I am searching for the biaxial strain in the (0001) plane that brings the density of Mn2PbSb (P-6m2) to 8.547 g/cm³, within 0.020 g/cm³. Each run is a PBE calculation in VASP 6.6.1. For this, I am restricted to runs at -1, 0, +1 and +2 %.

Starting at +2 %, I get 8.341 g/cm³. The current value is too low, and stretching a crystal usually lowers its density. That points me to 0 %, which came out at 8.554 g/cm³.

Good enough: the result is within tolerance, and I made two runs in total. Between the runs, an interpolation puts exactly 8.547 g/cm³ at about +0.07 %.